The question was which of 10 films with (001) faces would reach an ionisation energy of 6.10 eV, to within 0.08 eV. To answer it, the ionisation energy was calculated for one candidate after another with r2SCAN, using VASP. Before these calculations, all structures had been relaxed with PBEsol.

From earlier calculations, the band gap of every candidate was already known. These values are listed below.

```
candidate         crystal structure                     film  band gap (eV)
BaCl2(001)                     Pnma                    9.4 Å          6.011
Ta2SbN5(001)                      –  10 Å, Sb at the surface          0.778
CsI(001)                  rock salt                   11.4 Å          4.626
LiAlO2(001)                P4_12_12                    9.4 Å          4.491
MnWO4(001)                     P2/c                    5.0 Å          2.511
AlHO2(001)                     Pa-3                   11.9 Å          5.014
ZnO(001)                  rock salt                   12.8 Å          1.386
Rh4BiAs3Te4(001)                  –  12 Å, Bi at the surface          0.180
Na4SnS4(001)                P-42_1c                    6.9 Å          2.626
NbInO4(001)                    P2/c                    5.1 Å          3.159
```

Earlier results for films with (001) faces showed that those with a larger band gap mostly had a higher ionisation energy, and this was used to guide the choice of candidates.

The first candidate was Rh4BiAs3Te4(001), with a calculated ionisation energy of 4.56 eV. Because the result was too low, the search turned to a larger band gap. NbInO4(001), with a band gap of 3.159 eV, gave 7.22 eV. A linear estimate from the last two results placed the target at a band gap of about 1.905 eV. The nearest candidate left was ZnO(001) (1.386 eV), which gave 5.26 eV. From a straight line through the last two results, the target corresponded to a band gap of about 2.146 eV. Among the candidates left, MnWO4(001) was nearest at 2.511 eV. Its result was 6.22 eV. After four runs, the search ended without a match. Based on the results so far and the rule that guided the search, the wanted crystal should have had a band gap between 1.386 eV and 2.511 eV, but none of the untried candidates fell in that range. The closest result was that of MnWO4(001), at 6.22 eV.